Which crystal should we pick? The candidates are 9 crystals of space group R3. The goal is an elastic constant C11 of 281.1 GPa, within 9.0 GPa. We compute the elastic constant C11 of each candidate separately, with SevenNet-0 in SevenNet 0.13.0.

The table below lists the formation energy for each candidate. These values come from earlier calculations.

| candidate | formation energy (eV/atom) |
|---|---|
| Ga5InP6 | -0.38 |
| MgZn5O6 | -1.67 |
| Ga5InAs6 | -0.32 |
| Sc3AlO6 | -3.41 |
| Ga5InSb6 | -0.13 |
| MgZn5Te6 | -0.56 |
| Sc2AlRuO6 | -2.68 |
| Li7TiO6 | -2.07 |
| Li2Ta3NbAg2O12 | -2.31 |

For crystals of space group R3, past results show a trend. When the formation energy is higher, the elastic constant C11 is mostly lower. We let this guide the search.

Our first calculation is for Li7TiO6. It gives 129.4 GPa. With the result below the target, the search moved to Sc3AlO6, whose formation energy is lower at -3.41 eV/atom, and obtained 316.3 GPa. Too high, so the next pick has a higher formation energy. That is Sc2AlRuO6, at -2.68 eV/atom, and it comes out at 280.5 GPa. This crystal is the one we were looking for.